Objective: the pressure at which K6Si2O7 (P2_1/c) has a volume per atom of 15.754 Å³, to within 0.200 Å³. Method: PBE as implemented in VASP. Calculations are available only at the following settings: 0, 4, 8 and 16 GPa.

At 8 GPa, the initial calculation yields 15.389 Å³.
The current value is too low. Since pressure lowers the volume per atom, the next run uses 0 GPa and gives 17.754 Å³.
The target lies between the results at 0 GPa and 8 GPa. So the next run is at 4 GPa, between them. It gives 16.347 Å³.
The target of 15.754 Å³ falls between the results of the adjacent settings 4 GPa and 8 GPa, and neither result lies within the tolerance, so no setting qualifies. The best available is 8 GPa, giving 15.389 Å³. Interpolating linearly gives an estimate of about 6.5 GPa.